### Search over pressure for the mean nearest-neighbour distance of CoNiRuSi6 (Imm2)

Target: mean nearest-neighbour distance of 2.268 Å for CoNiRuSi6 (Imm2), within 0.003 Å. Setting to vary: pressure. Calculations with PBEsol in GPAW 26.7.0. We can compute at 0, 4, 8 and 16 GPa and at no other settings.

Initial setting 8 GPa. Got 2.294 Å.

The result is too high. From physics, pressure usually brings the atoms closer together. So the search goes to 16 GPa. It gives 2.269 Å. This meets the target of 2.268 Å. Done after two runs.